For SnSiO4 (Cmmm), we look for the biaxial strain in the (001) plane at which the in-plane stress comes to 4.2 GPa within 0.8 GPa. All runs use PBEsol and are done in VASP 6.6.1. Runs can be done at -2, -1, +1 and +2 %, but not at any setting in between or beyond.

The first run, at -2 %, gives -9.2 GPa. The value we have is too low, and we know that more stretching needs more tensile stress. That points us to -1 %. This run gives -4.5 GPa. A linear estimate from the last two runs points to about +0.9 %. We use +1 %, the nearest setting we can run, and obtain 3.9 GPa. This result is close enough, so no further runs are needed.

Here is the full list of runs, kept in the order in which we made them.

```
strain (%)  in-plane stress (GPa)
-2                           -9.2
-1                           -4.5
1                             3.9
```